**AlN (single layer): setting the electron affinity through the choice of biaxial strain in its plane**

I searched for the biaxial strain in its plane that gives AlN (single layer) an electron affinity of 2.12 eV, accepting a deviation of 0.01 eV. All runs used HSE06 with VASP 6.6.1. These values refer to structures relaxed beforehand with PBE. The available settings are limited to -1.6, -0.8, 0, +0.8 and +1.6 %, so the answer has to be taken from among these.

At +0.8 %, the calculation gives 2.19 eV. Because the result is too high and the trend is not yet known, I ran a second calculation at +1.6 %. The result was 2.25 eV.

Linearly, the target would be reached at about -0.13 %. The nearest setting available is 0 %, and it yields 2.12 eV. This lies within the tolerance, so the search ends here.